The strain along [0001] under uniaxial stress is sought at which CoIr (R-3m) has a mean nearest-neighbour distance of 2.537 Å (tolerance 0.004 Å). Runs are done with PBEsol in VASP. The search is confined to -2.4, -1.2, 0, +1.2 and +2.4 %, since runs are possible at these settings only.

Starting at 0 %, the result is 2.571 Å. The result so far is too high, and stretching a crystal usually moves its atoms apart. On that basis the search continues with -2.4 %, which returns 2.535 Å. This agrees with the target within tolerance, which ends the search. Exactly 2.537 Å would correspond to about -2.27 %, by interpolation between runs.